Task: among 9 crystals that contain strontium, identify one whose Young's modulus is 168 GPa to within 5 GPa. The Young's modulus is obtained with SevenNet-l3i5 calculations in SevenNet, one crystal at a time. Earlier calculations give the formation energy of each candidate, listed below.

| candidate | formation energy (eV/atom) |
|---|---|
| Sr4Sb2O (I4/mmm) | -1.59 |
| SrNb2PbO6 (P4/mmm) | -2.35 |
| Sr2ZrHfO6 (Pmm2) | -3.28 |
| SrCaZr2O6 (Pmm2) | -3.16 |
| Sr4Al6O13 (I-43m) | -3.03 |
| Sr2NiCuSb2 (P-6m2) | -0.69 |
| SrZrAg2Te4 (Cmm2) | -0.73 |
| Sr5CdO6 (Pmmm) | -2.44 |
| SrZrCo4Ge4 (C2/m) | -0.46 |

We are guided by earlier results for crystals that contain strontium: where the formation energy is higher, the Young's modulus is mostly lower. Starting with Sr2NiCuSb2, the calculated Young's modulus is 60 GPa. Too low. We therefore take Sr4Al6O13, whose formation energy is lower (-3.03 eV/atom), and obtain 81 GPa. Too low, so Sr2ZrHfO6 is tried next, with its lower formation energy of -3.28 eV/atom. Result: 171 GPa. This is the crystal we were looking for, so the search ends here.